This section determines the biaxial strain in the (001) plane at which Sr2TiNbO6 (I4/m) attains a mean nearest-neighbour distance of 2.163 Å, with a tolerance of 0.002 Å. All runs use PBE in SIESTA 5.4.2. Only the settings 0, +1, +2 and +3 % can be computed.

The search starts at 0 %, where the value is 2.136 Å.

At this stage the value is too low. Because stretching a crystal usually moves its atoms apart, the search moves to +2 %. The result is 2.162 Å. This lies within the tolerance. The search ends here.